**Which of the crystals that contain aluminium has the required transverse speed of sound**

Among 10 crystals that contain aluminium, we want the one whose transverse speed of sound lies within 0.1 km/s of 4.6 km/s. We calculate the transverse speed of sound for one candidate at a time with PBE, using the unnamed plane-wave code. The candidates and their known mean atomic mass are listed below.

| candidate | structure | mean atomic mass (u) |
|---|---|---|
| AlIn3Sb2P2 | Cm | 84.61 |
| Ti2AlN3 | C2/m | 27.46 |
| ScAl2InO6 | R3 | 30.97 |
| Al3NiPt | P3m1 | 66.94 |
| Al4SbAsP2 | Pm | 45.82 |
| ScAlO3 | cubic perovskite | 23.99 |
| Al3In3Sb2As3P | P31m | 77.06 |
| ZrAl3 | I4/mmm | 43.04 |
| GaAlN2 | Pmn2_1 | 31.18 |
| Al8Fe4Co3Ni | Pm-3m | 42.17 |

For crystals that contain aluminium, previous results indicate that the transverse speed of sound mostly falls as the mean atomic mass rises: a higher mean atomic mass tends to mean a lower transverse speed of sound. The choice of candidate follows this trend.

We start with ScAlO3. It gives 5.6 km/s.

Since the value is too high, the next choice is ZrAl3, whose mean atomic mass of 43.04 u is higher. It yields 4.5 km/s.

That meets the requirement, and this crystal is the one the search was after. The search took two runs.